# Sr2ZnS3 (Pnma): biaxial strain in the (001) plane for a specified density

At which biaxial strain in the (001) plane does Sr2ZnS3 (Pnma) have a density of 3.822 g/cm³, within 0.010 g/cm³? This is determined with PBE calculations in VASP 6.6.1. Only the following settings are available for runs: -2.4, -1.2, 0, +1.2 and +2.4 %.

The first run, at +2.4 %, gives 3.764 g/cm³. The value is too low. Since stretching a crystal usually lowers its density, the next run uses +1.2 %, which gives 3.821 g/cm³. The result lies within the tolerance, and no further runs are needed.